## Finding the biaxial strain in the (0001) plane that gives NiCu3Pt2 (P-3m1) a chosen density of states near the Fermi level

For NiCu3Pt2 (P-3m1), the task is to find the biaxial strain in the (0001) plane at which the density of states near the Fermi level equals 0.772 states/eV per atom to within 0.006 states/eV per atom. The runs below are PBE calculations done in GPAW. You may choose only among -2, -1, 0, +1 and +2 %, since no other settings can be run.

At 0 %, the first run gives a value of 0.815 states/eV per atom. The value is above the target. With only one run, the direction is not yet known, so we try +2 % next, which gives 0.860 states/eV per atom. A linear estimate from the last two runs puts the target near -1.9 %. The nearest setting we can use is -2 %. It gives 0.752 states/eV per atom. A straight line through the last two runs reaches the target at about -1.3 %. The nearest available setting is -1 %, which gives 0.783 states/eV per atom. Here the search stops without success. The results for the neighbouring settings -2 % and -1 % fall on opposite sides of 0.772 states/eV per atom, and both miss the tolerance. The closer one is -1 %, at 0.783 states/eV per atom. A straight-line estimate between them gives about -1.4 %.